At which pressure does BiO2 (P4_2/mnm) reach a mean nearest-neighbour distance of 2.197 Å, within 0.002 Å? LDA calculations in VASP answer this. The available settings are 0, 2, 4 and 8 GPa, and no others.

At 0 GPa: 2.210 Å.

Value too high. Since pressure usually brings the atoms closer together, next: 2 GPa, giving 2.198 Å. This matches 2.197 Å within the tolerance. The search ends after two runs.